Calculations with r2SCAN in GPAW are used to find the thickness of a film with (11-20) faces at which the mean nearest-neighbour distance of AlGeP (P3m1) equals 2.3149 Å to within 0.0020 Å. The available settings are limited to 3.9, 5.9, 7.8 and 9.8 Å, and no runs are possible in between.

A first run at 7.8 Å gives a value of 2.3545 Å.

The result lies above the target. A second run at 3.9 Å is made to find the direction and yields 2.3143 Å.

This agrees with the target within tolerance, which ends the search.